For Lu2ScAlO6 (C2/m), the strain along [010] under uniaxial stress is sought at which the maximum zone-centre phonon frequency without LO shift equals 707.9 cm⁻¹ within a tolerance of 3.0 cm⁻¹. The calculations are done with PBEsol in the unnamed code. The settings for which runs can be made are limited to -3, -1.5, 0, +1.5 and +3 %. Values between or beyond these cannot be calculated.

A first run is made at 0 %. It gives 722.2 cm⁻¹. This exceeds the target. To learn which way to go, a second run is made at -1.5 %, which gives 736.8 cm⁻¹. The straight line through the two most recent results meets the target at roughly +1.5 %. At +1.5 %, the nearest setting available, the result is 708.1 cm⁻¹. This lies within the tolerance of the target value, and no further runs are needed.